Calculations with r2SCAN in the unnamed code were run on one candidate at a time to find which of 14 crystals that contain strontium had a maximum zone-centre phonon frequency without LO shift of 811 cm⁻¹, within 20 cm⁻¹. The following values of bulk modulus, one per candidate, came from earlier calculations.

| candidate | structure | bulk modulus (GPa) |
|---|---|---|
| Sr2HfPbO6 | Fm-3m | 153.12 |
| Sr2ZrTiO6 | Amm2 | 142.99 |
| SrAl2 | cubic Laves | 51.58 |
| Sr2HfGeO6 | Fm-3m | 188.00 |
| SrAl2Ga2 | P-3m1 | 48.14 |
| SrMgSi | P-6m2 | 39.88 |
| Sr2Ca2Sb2O | Imm2 | 43.64 |
| Sr4GeSnO8 | C2/m | 130.48 |
| SrCaSn2O6 | P4/mmm | 169.19 |
| SrBiSbO6 | P312 | 91.40 |
| SrCd4 | I4/mmm | 42.87 |
| SrTaNiAs2 | I-4m2 | 78.95 |
| SrCdSi | P-6m2 | 47.14 |
| SrCu2N2 | P2/m | 83.52 |

The choice was guided by earlier results for crystals that contain strontium: in most of them, a higher bulk modulus came with a higher maximum zone-centre phonon frequency without LO shift.

Starting with SrTaNiAs2, the result was 250 cm⁻¹.

Since the last result fell short of the target, Sr2HfGeO6 was tried next, as its bulk modulus of 188.00 GPa was higher. It gave 850 cm⁻¹.

A straight line through the last two results gave about 180.91 GPa for the bulk modulus at the target. The candidate left closest to this was SrCaSn2O6, at 169.19 GPa, and it gave 809 cm⁻¹.

The tolerance was met with this crystal, and the search ended.